Setting the volume per atom of MnFe7B4 (Cmm2) through the biaxial strain in the (001) plane

For MnFe7B4 (Cmm2), the biaxial strain in the (001) plane is sought at which the volume per atom comes to 8.747 Å³ within 0.020 Å³. The runs use PBEsol in VASP. Calculations are available only at the following settings: -1.2, 0, +1.2 and +2.4 %.

The run at 0 % comes first and gives 8.594 Å³. Because stretching a crystal usually gives it more volume and the value so far is too low, +1.2 % is the setting to try next. It gives 8.740 Å³. This is within the tolerance, which ends the search after two runs.